This search looks for the strain along [0001] under uniaxial stress at which AlN (wurtzite) reaches a transverse strain of 0.16 %, within 0.03 %. I ran the calculations with PBE in GPAW. Only the settings -1.6, -0.8, +0.8 and +1.6 % are open to me for calculations.

I began with a run at +1.6 %, which gave -0.30 %.

At this point the result is too low. I know that a crystal that is stretched in one direction usually shrinks across it, so the next setting to try is -0.8 %. It gave 0.16 %.

The result lies within the tolerance of the target, so no further runs are needed.